Sought is the crystal among 13 crystals of space group P3m1 with a density of 2.9 g/cm³, within 0.2 g/cm³. The density is calculated one candidate at a time with PET-MAD-S 1.6 in UPET. Each candidate is listed below together with its known mean atomic mass.

```json
[
  {"candidate": "Al2Ga4As3N3", "mean atomic mass (u)": 49.97},
  {"candidate": "Nb5MoP3C3", "mean atomic mass (u)": 57.45},
  {"candidate": "GaIn2SbP2", "mean atomic mass (u)": 80.51},
  {"candidate": "Al2InBP4", "mean atomic mass (u)": 37.94},
  {"candidate": "B2SbP", "mean atomic mass (u)": 43.59},
  {"candidate": "AlInAsN", "mean atomic mass (u)": 57.68},
  {"candidate": "AlInSbN", "mean atomic mass (u)": 69.39},
  {"candidate": "Al2SbAsP2", "mean atomic mass (u)": 52.10},
  {"candidate": "Sc4AlBN6", "mean atomic mass (u)": 25.14},
  {"candidate": "CuAgB2H8", "mean atomic mass (u)": 16.76},
  {"candidate": "Mg3HgTe3S", "mean atomic mass (u)": 86.05},
  {"candidate": "ScGaIn2N4", "mean atomic mass (u)": 50.04},
  {"candidate": "GePb2Se3", "mean atomic mass (u)": 120.66}
]
```

For crystals of space group P3m1, earlier calculations indicate that the density is mostly higher where the mean atomic mass is higher. Candidates are selected with this in mind.

Al2SbAsP2 is calculated first, giving 3.5 g/cm³. Since the value is too high, B2SbP is calculated next for its lower mean atomic mass of 43.59 u. The result is 4.9 g/cm³. B2SbP does not follow the rule of thumb, as its result moved away from the target. The mean atomic mass thus does not account for everything, and the search is continued. Since the value is too high, CuAgB2H8 is calculated next for its lower mean atomic mass of 16.76 u. The result is 3.0 g/cm³. The search among the crystals ends here, since this one fulfils the condition.